Among 10 films that contain germanium, I searched for the one whose ionisation energy is 4.50 eV, with a tolerance of 0.20 eV. I calculated the ionisation energy for each candidate in turn using WC in GPAW. All structures were taken from an earlier relaxation with r2SCAN. I started from earlier calculations of the band gap, which I collected for all candidates in this table:

| candidate | crystal structure | film | band gap (eV) |
|---|---|---|---|
| Ge2BiSbTe5(010) | Cm | 6.1 Å | 0.9 |
| GePb3C2(11-20) | P3m1 | 5.9 Å | 0.4 |
| TiGeO4(010) | Cmmm | 13.0 Å | 1.3 |
| SiGeO4(100) | Cmmm | 12.3 Å | 2.8 |
| ZrGeO4(010) | P2_1/c | 4.7 Å | 2.9 |
| Si3GeSn2(11-20) | P3m1 | 4.1 Å, H-capped | 2.0 |
| MgGeO3(001) | Pnma | 9.9 Å | 2.0 |
| SiGe(010) | Cm | 5.9 Å, H-capped | 1.4 |
| Mg2Ge(111) | antifluorite | 3.7 Å | 0.7 |
| GeO2(0001) | P3_221 | 5.7 Å | 2.2 |

Since earlier results for films that contain germanium show that a larger band gap mostly means a higher ionisation energy, I used the band gap to decide where to look next. The search started with Mg2Ge(111), whose ionisation energy turned out to be 3.63 eV. Since the result was below the target, I moved to a larger band gap and tried Ge2BiSbTe5(010) (0.9 eV), which gave 4.55 eV. I took this crystal as the answer, having made two runs.